The question is which biaxial strain in the (001) plane brings the minimum optical phonon frequency of TaNb2C3 (Immm) to 135.9 cm⁻¹, within 0.5 cm⁻¹. Each run uses LDA in the unnamed plane-wave code. Available settings for runs: -2, -1, 0, +1 and +2 %, and none in between.

Run one: 0 %, with 141.4 cm⁻¹. One run cannot tell which way lowers the value. A run at +2 % gives 136.1 cm⁻¹. The result lies within tolerance, and the search is complete after two runs.